We look for a crystal among 16 crystals that contain strontium whose Debye temperature is 442.32 K, within 10.00 K. The Debye temperature is calculated with PET-OMat-S, using UPET 0.3.1, for one candidate after the other.

We start from the mean nearest-neighbour distance of each candidate, which earlier calculations have already provided:

```
candidate                  mean nearest-neighbour distance (Å)
Sr2MgS3 (P-3m1)                                           2.86
SrCuH3 (cubic perovskite)                                 2.04
SrZrSi2 (Amm2)                                            2.69
SrCo3O4 (Pm-3m)                                           2.30
SrMoO3 (cubic perovskite)                                 2.20
SrCo2O3 (Cmmm)                                            2.02
SrCa (Pmma)                                               4.03
Sr2MnS4 (I4/mmm)                                          2.53
SrCa2As2 (P-3m1)                                          3.01
SrZrPd2Bi2 (R3m)                                          2.81
Ba3Sr3Zn2N6 (P-6)                                         2.27
SrYMg4 (P6_3mc)                                           3.24
SrPd2O6 (P-31m)                                           2.04
Sr4GeBr4 (P-43m)                                          3.10
Sr2Ca2GeSn (Pmn2_1)                                       3.20
SrCa2AsBr3 (P4/mmm)                                       3.02
```

Among crystals that contain strontium, earlier results suggest that the Debye temperature is mostly lower when the mean nearest-neighbour distance is larger. The search makes use of this trend. The first candidate is SrZrPd2Bi2, with a Debye temperature of 202.20 K. That is too low. Moving to a smaller mean nearest-neighbour distance, we take SrCo2O3, whose mean nearest-neighbour distance is 2.02 Å. Its result is 462.89 K. The value lies above the target. We therefore choose a crystal with a larger mean nearest-neighbour distance, namely SrMoO3 (2.20 Å), which gives 423.53 K. The value falls short of the target, so we go to a smaller mean nearest-neighbour distance. For SrCuH3 (mean nearest-neighbour distance 2.04 Å), the result is 437.46 K. The search ends here, as this crystal matches what we were looking for.